**Target entropy at 298 K within crystals of space group P-4m2 that contain antimony**

The task is to find, among 12 crystals of space group P-4m2 that contain antimony, one whose entropy at 298 K is 34.9 J/(K·mol of atoms) within 0.5 J/(K·mol of atoms). Calculations use PBEsol in VASP 6.6.1, one crystal at a time. The volume per atom of each candidate, known from earlier calculations:

| candidate | volume per atom (Å³) |
|---|---|
| GaBSb2 | 22.85 |
| AlGa3Sb4 | 28.77 |
| B2SbP | 14.49 |
| Al3InSb4 | 30.57 |
| Mg2AgAuSb2 | 22.48 |
| Mg2NiAgSb2 | 20.23 |
| Nb2Fe2SbAs | 15.98 |
| Ga2SbP | 24.05 |
| Al3BSb4 | 26.30 |
| GaAlSb2 | 28.95 |
| InAlSb2 | 31.83 |
| Al3GaSb4 | 29.16 |

Among crystals of space group P-4m2 that contain antimony, a larger volume per atom has mostly gone with a higher entropy at 298 K in earlier results, and the choice follows this.

1. Al3BSb4 is run first and yields 31.0 J/(K·mol of atoms).
2. Below the target. A larger volume per atom is tried with Al3GaSb4 (29.16 Å³), which gives 34.6 J/(K·mol of atoms).

That matches the target of 34.9 J/(K·mol of atoms), so this is the crystal sought. The search ends after two runs.